**Finding the thickness of a film with (100) faces at which MgH2 (rutile) reaches a given ionisation energy**

Using r2SCAN+D3(BJ)-ATM in the unnamed plane-wave code, we search for the thickness of a film with (100) faces at which the ionisation energy of MgH2 (rutile) lies within 0.008 eV of 6.233 eV. We are restricted to the settings 6.7, 11.2, 15.6 and 20.1 Å, and no other runs can be performed.

Our first run is made at 20.1 Å, and it gives 6.382 eV. With the first setting taken from one end of the range, the value it gives is too high, and so the search can only continue in one direction. Moving on to 15.6 Å, we obtain 6.379 eV.

That moved towards the target without reaching it, so the next run goes on to 11.2 Å and yields 6.359 eV. Since the last step helped but fell short, we go on to 6.7 Å, which gives 6.229 eV. This is within the tolerance of the target, so the search ends here.